For TiSi2 (Cmcm), the lattice parameter a depends on the share of Si replaced by Ga. Using PBEsol in VASP, we search for the share of Si replaced by Ga that gives 3.534 Å, within 0.002 Å. Consider only 0, 5, 12.5 and 25 %, since runs at any other setting are not possible here.

The first run, at 5 %, gives 3.524 Å. The first value lies below the target. A second run at 25 % is needed to find the direction, and it yields 3.549 Å. A straight line through the last two runs reaches the target at about 13.0 %. The nearest available setting is 12.5 %, which gives 3.535 Å. The result is within the tolerance of the target value, so no further run is needed. The search took three runs.